The aim was to find the biaxial strain in the (001) plane at which the mean nearest-neighbour distance of ZrHfW4 (F-43m) reached 2.838 Å, within 0.002 Å. This was answered with MACE-MPA-0 calculations in MACE 0.3.16. Runs were possible only at the following settings: 0, +1.5, +3 and +4.5 %.

The first run, at +1.5 %, gave 2.848 Å.

Too high so far. One run alone could not show the direction, and a second was made at +3 %, with 2.839 Å.

That met the target of 2.838 Å within the tolerance, so the search stopped.